For Au (fcc), we search for the pressure that brings the Drude plasma energy to 9.469 eV. A result within 0.020 eV counts as a match. The method is r2SCAN, and the program is VASP. The structures used here come from an earlier relaxation with PBEsol. The runs are limited to 0, 4, 8, 12 and 16 GPa.

We begin with a run at 0 GPa. It gives 9.269 eV.

The search started at one end of the range, and the result was too low. That leaves only the settings on one side. I chose 4 GPa for the next run. The result was 9.367 eV.

We draw a straight line through the last two results. It meets the target at about 8.2 GPa. So we run at 8 GPa, the closest available setting, and get 9.456 eV.

This is within the tolerance, and the search is finished.

All the runs described above are listed here in order.

| pressure (GPa) | Drude plasma energy (eV) |
|---|---|
| 0 | 9.269 |
| 4 | 9.367 |
| 8 | 9.456 |